Target: a bulk modulus of 58.9 GPa, within 7.0 GPa. Candidates: 14 crystals of space group P4/mmm. Method: PBE in VASP 6.6.1, one calculation per candidate. Each candidate's mean nearest-neighbour distance is available from earlier work, summarised here:

```
candidate  mean nearest-neighbour distance (Å)
ZnFeCo2                                  2.452
Sr2ZrHfO6                                2.245
GeSnSeS                                  2.867
BaSr2PbO                                 2.874
CsRbF2                                   2.972
FePt                                     2.695
HfTiGe2O6                                2.114
LaSnPb2                                  3.480
CaPbF4                                   2.455
Ni2CN                                    2.023
TiAl2Ag                                  2.813
NbAlPb2O6                                2.107
Ca2ZnCdS4                                2.772
Ba2SeS                                   3.273
```

The choice is guided by a trend seen earlier for crystals of space group P4/mmm: those with a larger mean nearest-neighbour distance tend to have a lower bulk modulus.

First up is HfTiGe2O6, which gives 173.8 GPa.

The result is above the target. Moving to a larger mean nearest-neighbour distance, we try Ca2ZnCdS4 (2.772 Å), which gives 63.4 GPa.

That matches 58.9 GPa closely enough, so this crystal is the one.